The aim is to find the share of Zn replaced by Cd at which the band gap of Zn4SeS3 (Cm) equals 0.990 eV, within a tolerance of 0.040 eV. The calculations use PBEsol in VASP 6.6.1. The set of settings at which calculations were possible is limited to 0, 25, 50, 75 and 100 %.

The search begins at 100 %, where the value obtained is 0.858 eV.

A value that is too low at an extreme setting leaves only one direction open. Accordingly, 75 % was examined next, and it gave 0.965 eV. The result is therefore within the tolerance, and the search concludes.